Let's find the strain along [11-20] under uniaxial stress at which the uniaxial stress of Si3Ge5 (P3m1) hits 0.68 GPa, within 0.10 GPa. We use LAMMPS 22 Jul 2025 with Tersoff for each run. The settings we can run are -1, -0.5, +0.5 and +1 %, and those are the only ones available to us.

A first run at +1 % gives 1.45 GPa. Here the physics tells us where to go: more stretching needs more tensile stress. Our value is too high, so we step to -0.5 % and get -0.72 GPa. If we draw a straight line through the last two points, it hits the target near +0.47 %. So we run at +0.5 %, the closest available setting, and get 0.73 GPa. This is close enough to 0.68 GPa, and we can stop after three runs.

Laid out in order, the runs look like this.

\begin{tabular}{lr}
\hline
strain (\%) & uniaxial stress (GPa) \\
\hline
1 & 1.45 \\
-0.5 & -0.72 \\
0.5 & 0.73 \\
\hline
\end{tabular}